**Matching a prescribed Debye temperature within crystals of three elements**

Among 13 crystals of three elements, one with a Debye temperature of 417.6 K within 20.0 K is sought. Candidates are calculated one after another using PBEsol in VASP. The table below lists the mean nearest-neighbour distance of each candidate, taken from earlier calculations.

```
candidate          mean nearest-neighbour distance (Å)
ZnHg2S3 (I-4m2)                                   2.44
MgZnO2 (I4_1/amd)                                 2.10
Al2CoCu (Cmme)                                    2.48
AlBN2 (P-4m2)                                     1.69
Na8SO3 (Pm-3m)                                    2.49
YTaO4 (I4_1/amd)                                  1.92
In5As4P (Imm2)                                    2.60
HfTa3C4 (P4/mmm)                                  2.23
Ti2InW (P4/mmm)                                   2.76
Ta6CN2 (P-31m)                                    2.15
BaAuBi (P6_3/mmc)                                 3.09
B4SbP3 (Amm2)                                     1.99
Zr2SiN4 (spinel)                                  1.93
```

For crystals of three elements, previous results show a lower Debye temperature in most cases where the mean nearest-neighbour distance is larger. This relation directs the search. For the first candidate, AlBN2, the calculation gives 1193.0 K. Since the result is too high, Ti2InW is chosen next for its larger mean nearest-neighbour distance (2.76 Å). Its calculation yields 352.5 K. Joining the two latest results by a straight line gives a mean nearest-neighbour distance of roughly 2.68 Å for the target. Among those left, In5As4P (2.60 Å) is nearest, and its result is 247.2 K. The result for In5As4P moved away from the target, contrary to the rule of thumb, so the mean nearest-neighbour distance does not determine the outcome alone. The search continues. Since the result is too low, ZnHg2S3 is chosen next for its smaller mean nearest-neighbour distance (2.44 Å). Its calculation yields 203.8 K. The calculation for ZnHg2S3 contradicts the rule of thumb, moving the result away from the target. Other factors besides the mean nearest-neighbour distance play a role, and the search continues. A result below the target calls for a crystal with a smaller mean nearest-neighbour distance. The next candidate, Ta6CN2 (2.15 Å), gives 427.0 K. This crystal thus meets the target of 417.6 K within the tolerance and ends the search after five runs.